Finding the strain along [110] under uniaxial stress that gives HfNbO4 (P-4m2) a chosen mean nearest-neighbour distance

At which strain along [110] under uniaxial stress does the mean nearest-neighbour distance of HfNbO4 (P-4m2) reach 2.047 Å, within 0.001 Å? Calculations with PBE in VASP answer this. For this question the available settings are -3.6, -2.4, -1.2 and 0 %. No other values can be computed.

Starting at 0 %, the calculation gives 2.051 Å. It is known that stretching a crystal usually moves its atoms apart. As the value obtained so far is too high, the search moves to -2.4 %, and the result there is 2.042 Å. A linear estimate from the last two results places the target near -1.1 %, so the next run is at -1.2 %, the closest setting. It gives 2.047 Å. The target, 2.047 Å, is reached within the tolerance, so the search ends.